Which of 12 point defects in crystals that contain hafnium has a change in volume per atom of 0.59 %, within 0.10 %? The change in volume per atom is calculated with PBE+D3(BJ) in VASP, one candidate at a time. Values of distance to the site's neighbours for the candidates, taken from earlier calculations:

| candidate | crystal structure | defect | mean distance to neighbours (Å) |
|---|---|---|---|
| ZrHf2Te3Se3 | P3m1 | 16.7% Cl | 2.675 |
| ZrHfSe4 | P-3m1 | Nb-doped, cell of 24 atoms | 2.628 |
| Hf2TiSe6 | C2/m | 16.7% In | 2.741 |
| HfReSe2S2 | P-6m2 | Br-doped, cell of 24 atoms | 2.720 |
| HfSe2 | CdI2 type | Br-doped, −0.5% biaxial strain in the (0001) plane, cell of 27 atoms | 2.798 |
| Hf2TiTe2Se4 | P3m1 | 25% Br | 2.760 |
| Hf2TiSe3S3 | P3m1 | As-doped, cell of 36 atoms | 2.600 |
| ZrHfSe3S3 | Pm | P-doped, cell of 32 atoms | 2.740 |
| HfS2 | CdI2 type | 8.33% N, +3% biaxial strain in the (0001) plane | 2.059 |
| ZrHf2S6 | P-3m1 | Se-doped, cell of 36 atoms | 2.663 |
| ZrHfSe2S2 | Pm | Br-doped, cell of 24 atoms | 2.803 |
| HfSn3SeS7 | Pm | Al-doped, cell of 24 atoms | 2.482 |

The choice is guided by earlier results for point defects in crystals that contain hafnium: where the distance to the site's neighbours is larger, the change in volume per atom is mostly larger as well. First candidate: P-doped ZrHfSe3S3, giving -0.40 %. Since the value is too low, the search moves to a larger distance to the site's neighbours: Br-doped HfSe2 (2.798 Å), giving 0.53 %. With the result inside the tolerance of the target, this crystal is the one sought. The search took two runs.